Setting the biaxial strain in the (001) plane to reach a target in-plane stress in Hf2VN3 (P2/m)

This section finds the biaxial strain in the (001) plane that gives Hf2VN3 (P2/m) an in-plane stress of −11.495 GPa, within 1.000 GPa. All runs used PBEsol as implemented in VASP 6.6.1. Only -2.4, -1.2, +1.2 and +2.4 % are available as settings for the runs.

At +2.4 %, the result is 10.879 GPa. It is known that more stretching needs more tensile stress. The result so far was too high, so the next setting was −1.2 %. This gave −5.601 GPa. From a straight line through the last two results, the target lies at about −2.5 %. At −2.4 %, the closest setting, the value is −11.949 GPa. The search stops here, since the result matches −11.495 GPa within the tolerance.

Each run from the steps above is given in the table below, in the order performed.

| strain (%) | in-plane stress (GPa) |
|---|---|
| 2.4 | 10.879 |
| −1.2 | −5.601 |
| −2.4 | −11.949 |